**Cohesive energy across crystals with the zinc-blende structure and the search for a target value**

The question here is which of 11 crystals with the zinc-blende structure has a cohesive energy of 2.573 eV/atom, within 0.100 eV/atom. The cohesive energy is calculated with RPA@HF in VASP, one candidate at a time. Before these calculations, the structures had been relaxed with AFQMC.

The table below gives the known mean atomic mass of each candidate.

```
candidate  mean atomic mass (u)
SnC                        65.4
MgO                        20.2
ZnTe                       96.5
AlN                        20.5
CdSe                       95.7
ZnS                        48.7
BAs                        42.9
PbTe                      167.4
CdS                        72.2
MgS                        28.2
BeTe                       68.3
```

Among crystals with the zinc-blende structure, a higher mean atomic mass has mostly gone with a lower cohesive energy in earlier results. That helped decide which candidate to try. The first calculation, for CdSe, gave 2.330 eV/atom. The value is too low, so the next choice was CdS, whose mean atomic mass is lower at 72.2 u. It came out at 2.591 eV/atom. Since that is close enough to 2.573 eV/atom, this crystal is the one the search was meant to find, and the search ends after two runs.